### Searching crystals of space group Cm for a target effective hole mass

We now ask which of 11 crystals of space group Cm has an effective hole mass of 1.494 mₑ, within 0.050 mₑ, calculating the effective hole mass for one candidate at a time with PBE in the unnamed code.

Each candidate's band gap is already available from earlier calculations, and the table below sets these values out.

\begin{tabular}{lr}
\hline
candidate & band gap (eV) \\
\hline
Zn3CdTe2SeS & 0.66 \\
In4BrCl3 & 1.36 \\
Ga4In2As3P3 & 0.42 \\
Al5InAs5P & 1.49 \\
Cd3TeSeS & 0.46 \\
YAlGaN3 & 2.42 \\
CsLaZrHfO6 & 3.15 \\
Zn3Cd2PbSe6 & 1.23 \\
Al3InSb2P2 & 0.84 \\
MgCd4Te4S & 0.81 \\
Cs4NbBiBr3Cl9 & 0.56 \\
\hline
\end{tabular}

Among crystals of space group Cm, a larger band gap has mostly gone together with a larger effective hole mass in earlier results. We use this trend to decide which candidate to try next.

The search opens with Al3InSb2P2, whose calculated effective hole mass is 0.188 mₑ. To raise the result, a candidate with a larger band gap is selected: YAlGaN3 (2.42 eV), giving 1.252 mₑ. As the last result is too low, we pick CsLaZrHfO6, whose band gap of 3.15 eV is larger, and find 1.487 mₑ. With this result inside the tolerance, we have found the crystal we were looking for.